Using the unnamed code at the r2SCAN level, I search 15 films with (100) faces that contain germanium for a work function of 3.958 eV, with a tolerance of 0.040 eV, calculating one candidate at a time.

From earlier calculations, I have the following values of mean nearest-neighbour distance for the candidates.

```
candidate         crystal structure                     film  mean nearest-neighbour distance (Å)
Si2GeSnC2(100)                I-4m2                    5.2 Å                               2.0137
Ni3SiGe2(100)                     –   8 Å, Si at the surface                               2.3028
Zr2TaGe2(100)                P4/mbm                   10.4 Å                               2.6787
LaCo2Ge2(100)                I4/mmm                    6.0 Å                               2.4232
MoSiGe(100)                    I4mm                   11.5 Å                               2.5896
CoGe(100)                      C2/m                   11.4 Å                               2.3438
Ti2NiIrGe2(100)              Pmn2_1                    7.7 Å                               2.4254
LuNi2Ge2(100)                I4/mmm                    4.0 Å                               2.3584
NiGe(100)                      Pnma                    8.0 Å                               2.3444
W2MoSi4Ge2(100)                Fmm2                    9.2 Å                               2.5375
ZrTiSi2Ge2(100)                  C2                    8.7 Å                               2.5668
WMo3Si2Ge2(100)                   –   10 Å, W at the surface                               2.5047
Nb3Si3GeAs2(100)                  –  10 Å, Ge at the surface                               2.5743
LaCuAuGe2(100)                I-4m2                    8.5 Å                               2.6285
V2CoRhGe2(100)               Pmn2_1                    5.6 Å                               2.3428
```

In earlier results for films with (100) faces that contain germanium, candidates with a larger mean nearest-neighbour distance mostly showed a smaller work function. I choose the next candidate accordingly. I start with Si2GeSnC2(100), whose work function comes out as 5.073 eV. The value lies above the target, so I select WMo3Si2Ge2(100), with a larger mean nearest-neighbour distance of 2.5047 Å. I find 4.407 eV. The result exceeds the target. I therefore choose LaCuAuGe2(100), whose mean nearest-neighbour distance is larger at 2.6285 Å, and obtain 3.946 eV. I therefore take this crystal as the one I was looking for, since its result meets the target within the tolerance. In total I made three runs.